The question is at which pressure the density of W2MoS6O3 (Cmmm) reaches 4.453 g/cm³, within 0.010 g/cm³. Calculations with MACE-MPA-0 in MACE provide the answer. Calculations are available only at 0, 1, 2 and 3 GPa, so the search is confined to these settings.

The value obtained at 0 GPa, the starting point, is 4.225 g/cm³.

It is known that pressure raises the density. As the result so far was too low, the search continued with 2 GPa, yielding 4.368 g/cm³.

Drawing a straight line through the last two points suggests a setting of about 3.2 GPa. The calculation at 3 GPa, the nearest possible value, gives 4.448 g/cm³.

This is close enough to the target of 4.453 g/cm³, and the search ended after three runs.

The complete series of runs, in the order in which it was carried out, is given in the following table.

| pressure (GPa) | density (g/cm³) |
|---|---|
| 0 | 4.225 |
| 2 | 4.368 |
| 3 | 4.448 |